Calculations with r2SCAN in GPAW, one candidate at a time, should find which of 13 crystals of space group Cm that contain carbon has a formation energy of 0.35 eV/atom within 0.08 eV/atom. We start from the mean atomic mass of each candidate, which the table gives:

```
candidate    mean atomic mass (u)
Hf8C3N3                       108
Si8Ge3C5                       31
Si3GeC2                        30
Ta2W4C3N3                      98
Si4Ge4SnC                      53
Ge3SnPb3C                     121
Si3Ge2C7                       26
V2W2BC3                        65
Si5Sn2C3                       41
GeC7                           20
Si4Ge2Sn3C5                    48
Zr7HfC3N5                      58
Ta3NbCN3                       86
```

Earlier results for crystals of space group Cm that contain carbon guide the search. In these crystals, the formation energy is mostly lower when the mean atomic mass is higher.

Starting with Ta2W4C3N3, we find a formation energy of -0.57 eV/atom.

The result lies below the target. We therefore turn to Zr7HfC3N5, whose mean atomic mass of 58 u is lower, and obtain -1.67 eV/atom.

With Zr7HfC3N5, the result departs from the target despite the rule of thumb, so the mean atomic mass alone does not settle it. Since the value is too low, we choose GeC7, with a lower mean atomic mass of 20 u. The calculation gives 0.70 eV/atom.

A linear estimate from the last two results points to a mean atomic mass near 26 u. The closest remaining candidate is Si3Ge2C7 (26 u), which yields 0.58 eV/atom.

A higher mean atomic mass should bring the value down, so we try Si5Sn2C3 (41 u) and find 0.31 eV/atom.

The crystal thus fulfils the condition, and the search ends after five runs.